At which biaxial strain in the (100) plane does Cu2SiSe3 (Cc) have a band gap of 1.054 eV? A deviation of up to 0.020 eV is accepted. The search uses GLLB-SC calculations run in GPAW 26.7.0. Structures were not relaxed in this step. They had been relaxed beforehand with r2SCAN. No runs can be made at settings other than 0, +1.5, +3 and +4.5 %.

A first run at 0 % gives 1.308 eV. Run 1 used the outermost setting. The value was above the target. Settings past this end do not exist. The search therefore continues inward with +3 %. This run gives 1.065 eV. The target of 1.054 eV is met within the tolerance. The search stops here.